The question here is at which share of Se replaced by Te the lattice parameter a of NbSeS (single layer) reaches 3.40 Å, within 0.01 Å. We'll answer it with LDA calculations in the unnamed code. Keep in mind that the choices are 0, 33.3, 66.7 and 100 %. We can't do a run at any other setting.

At 100 %, the result is 3.45 Å. Too high on the first try, and that was at the end of the range, so there is nothing further in that direction. We go to 66.7 %, which comes out at 3.40 Å. This result meets the target within the tolerance, and with two runs made, we're finished.